**Finding the pressure at which Nb5CN4 (P-6m2) reaches a target volume per atom**

For Nb5CN4 (P-6m2), a volume per atom of 10.745 Å³ is wanted, within 0.020 Å³. The pressure that gives it is found from MACE-MPA-0 calculations in MACE. Only the settings 0, 3, 6 and 12 GPa are available for runs.

A first run at 6 GPa gives 10.901 Å³. The present value is too high. The side to search is set by a known relation: pressure lowers the volume per atom. Accordingly 12 GPa is used. It yields 10.747 Å³. This lies within the tolerance of the target. The search is finished after two runs.